# Biaxial strain in the (0001) plane needed for a given density of NiS (NiAs type)

For NiS (NiAs type), the biaxial strain in the (0001) plane is adjusted until the density comes to 5.646 g/cm³, within 0.010 g/cm³. The density is calculated with r2SCAN in the unnamed plane-wave code. Runs are available only at 0, +1.2, +2.4 and +3.6 %.

The first run, at 0 %, gives 5.723 g/cm³.
The last result was too high. The next setting was chosen on the side indicated by a known effect. That effect is that stretching a crystal usually lowers its density. With +2.4 %, the value is 5.573 g/cm³.
A straight line through the last two runs reaches the target at about +1.2 %. The nearest available setting is +1.2 %. It gives 5.649 g/cm³.
The search finished after three runs. The last result is within the tolerance.